The question now is at which share of Mg replaced by Ca the density of Mg2Ge (antifluorite) reaches 3.015 g/cm³, to within 0.020 g/cm³. I answer it with PET-OMAD-S calculations in UPET. My calculations are limited to the following settings: 0, 12.5, 50, 75 and 100 %.

I begin at 100 %, which gives 2.821 g/cm³. My first run used a setting at one end of the range, and the value came out too low. That leaves settings on one side only, so I try 75 % next, which gives 2.846 g/cm³. That moved in the right direction, though not far enough. The next run is at 50 %, further on, and gives 3.002 g/cm³. This is near enough to 3.015 g/cm³, and the search is finished.